Our aim was to tune the biaxial strain in the (001) plane until the volume per atom of Li4ZrTiSi2O10 (P4mm) came within 0.02 Å³ of 10.34 Å³. All runs were done in Quantum ESPRESSO 7.5 with PBEsol. The calculations could be done at -2.4, -1.2, 0, +1.2 and +2.4 % only.

The first run, at 0 %, gives 10.50 Å³. Since stretching a crystal usually gives it more volume and our value was too high, it made sense to try -1.2 % next. That run gave 10.42 Å³. The linear estimate from the last two runs is about -2.4 %. We used -2.4 %, the nearest available setting, which gives 10.34 Å³. That lies within the tolerance of the target, so no more runs are needed.